Target: minimum direct gap of 0.533 eV, tolerance 0.060 eV, among 15 single layers that contain selenium. Minimum direct gap is computed per candidate, using rev-vdW-DF2 in VASP.

Mean nearest-neighbour distance of the candidates, from earlier calculations:

| candidate | mean nearest-neighbour distance (Å) |
|---|---|
| InSbTe2Se | 2.945 |
| GeSnSe3S | 2.564 |
| ZrHf2Se6 | 2.675 |
| Pb4SeS3 | 2.799 |
| Ge4TeSe3 | 2.577 |
| SnSeS | 2.649 |
| ZnSnSeS | 2.500 |
| Sb4Se3S3 | 2.581 |
| Sb6Te7Se2 | 2.937 |
| Ge4SeS3 | 2.454 |
| Sn4SeS3 | 2.648 |
| WMoSeS3 | 2.428 |
| AlSe | 2.469 |
| W3TeSe2S3 | 2.484 |
| Sb4Te5Se | 3.013 |

Guide for the selection: in earlier results for single layers that contain selenium, mean nearest-neighbour distances and minimum direct gaps mostly move in opposite directions.

1. The first crystal calculated is Ge4SeS3, with a minimum direct gap of 1.252 eV.
2. This is too high, so a crystal with a larger mean nearest-neighbour distance comes next: ZrHf2Se6, whose mean nearest-neighbour distance is 2.675 Å. It gives 0.565 eV.

Match found after two runs: this is the crystal that was sought.